Here the question is which of 11 crystals of four elements reaches a band gap of 0.26 eV, within 0.05 eV. We answer it by calculating one candidate after another with PBEsol in GPAW 26.7.0. Before these calculations, the crystal structures had been relaxed with r2SCAN. For every candidate, the mean atomic mass is available beforehand and appears in the table below.

\begin{tabular}{lrr}
\hline
candidate & structure & mean atomic mass (u) \\
\hline
CdSnTeSe & P4/mmm & 109 \\
MgZn2CoF8 & P-1 & 30 \\
AlIn5As3P3 & Cm & 77 \\
Zn2GeSnAs4 & Aem2 & 78 \\
YAlGa2N4 & I-4 & 39 \\
ZnCd3Te2Se2 & Cm & 102 \\
TaWMo2P4 & Pmm2 & 85 \\
SnPbTeSe & P4/mmm & 133 \\
YSc2In2N5 & I4/mmm & 48 \\
ScAlBi2O6 & P4/mmm & 59 \\
Al2CuAgS4 & I-42m & 44 \\
\hline
\end{tabular}

The search draws on a trend among crystals of four elements: in earlier results, those with a higher mean atomic mass mostly show a smaller band gap. The first candidate is MgZn2CoF8, and its band gap is 0.49 eV. To bring the result down, the next candidate is Al2CuAgS4, whose mean atomic mass of 44 u is higher. It gives 1.22 eV. Contrary to the rule of thumb, Al2CuAgS4 takes the result further from the target. The mean atomic mass evidently does not decide everything, and we continue. Since the value is too high, the search moves to TaWMo2P4, whose mean atomic mass is higher at 85 u. Its result is 0.00 eV. The last two results, joined by a straight line, reach the target at a mean atomic mass of about 76 u. Next comes AlIn5As3P3, the closest left at 77 u, which gives 0.25 eV. This matches the target of 0.26 eV, and the search stops after four runs.